At which biaxial strain in the (010) plane does the volume per atom of TiGe2O6 (C2) come to 15.36 Å³, within 0.04 Å³? This is answered with PBE in VASP. The calculations cover only the settings -3, -2, -1 and 0 %.

The first setting is 0 %. It gives 16.10 Å³. The next run uses -2 % and gives 15.59 Å³. This choice follows from the last result, which was too high, and from the fact that stretching a crystal usually gives it more volume. A straight line through the last two points crosses the target at about -2.9 %. The run at -3 %, the nearest setting, gives 15.35 Å³. This is within the tolerance. The search ends here.